This brief looks for the pressure at which K2Te (antifluorite) has a density of 3.00 g/cm³, to within 0.03 g/cm³. The calculations use PET-OMAD-S and are run with UPET. For reference, the available settings are 0, 1, 2, 3 and 4 GPa, and no others.

Starting at 2 GPa, the calculation gives 2.89 g/cm³. It is known that pressure raises the density. With the current value too low, the next setting to try is 4 GPa, which yields 3.12 g/cm³. A linear estimate based on the two most recent runs points to about 3.0 GPa. Running at the nearest setting, 3 GPa, gives 3.01 g/cm³. With this, the target of 3.00 g/cm³ is reached within the tolerance, and no further runs are needed.